The aim is to find, among 14 crystals that contain iodine, one with a volume per atom of 51.046 Å³ (tolerance 1.000 Å³). Candidates are calculated one by one using MACE-MPA-0 in MACE 0.3.16. The candidates and their previously known mean atomic mass are listed here.

| candidate | structure | mean atomic mass (u) |
|---|---|---|
| CsI | CsCl type | 129.91 |
| CsRbHgPdI6 | I-4m2 | 128.68 |
| Cs2LiAlI6 | P4/mmm | 106.11 |
| SrLi4Se2I2 | P4/mmm | 58.57 |
| Rb3I2Br | P-3m1 | 98.35 |
| CdBiS2I | C2/m | 102.48 |
| Rb3KSn2I12 | P1 | 114.21 |
| NaSr2IO6 | Fm-3m | 42.11 |
| KTlPb2I6 | P4/mmm | 141.93 |
| K4Na4ICl3O2 | Amm2 | 36.69 |
| Cs2InAuI6 | Pmn2_1 | 133.90 |
| Cd2AsI | R-3m | 106.66 |
| CaZnAsI | Pmm2 | 76.82 |
| Cd2PI | R-3m | 95.67 |

The choice was guided by earlier results for crystals that contain iodine: where the mean atomic mass is higher, the volume per atom is mostly larger as well.

A first calculation for Rb3I2Br returns 48.474 Å³.

As the result falls short of the target, the next candidate has a higher mean atomic mass. Cs2LiAlI6 (106.11 u) yields 41.934 Å³.

Cs2LiAlI6 did not follow the expected tendency and moved away from the target, so mean atomic mass is only a partial guide. Further candidates follow. To bring the value up, a candidate with a higher mean atomic mass is needed. CsI, whose mean atomic mass is 129.91 u, gives 51.156 Å³.

The search ends with this crystal, whose result is within the tolerance.